## Screening crystals of space group R-3m that contain oxygen by band gap

This search goes through 11 crystals of space group R-3m that contain oxygen looking for a band gap of 1.8 eV within 0.1 eV. The band gap of each candidate comes from a separate r2SCAN calculation in GPAW. We started from structures that had been relaxed with PBE. Each candidate's mean atomic mass is available from the outset and is listed below.

```
candidate  mean atomic mass (u)
LiCoO2                       24
LiBiO2                       62
AlAuO2                       64
AlAgO2                       42
K2ZrAl2O6                    29
AlCuO2                       31
MgZnO2                       30
LiSbO2                       40
Cs2O                         94
LiAsO2                       28
K2ZrB2O6                     26
```

For crystals of space group R-3m that contain oxygen, earlier calculations suggest that as mean atomic mass rises, band gap tends to fall. The choice of the next candidate follows this trend.

1. First up is K2ZrB2O6. The calculation gives a band gap of 4.1 eV.
2. We need to come down, so we try AlAuO2, whose mean atomic mass of 64 u is higher. The calculation gives 0.9 eV.
3. We need to go up, so we try AlAgO2, whose mean atomic mass of 42 u is lower. The calculation gives 1.8 eV.

This crystal meets the target within the tolerance. The search took three runs in total.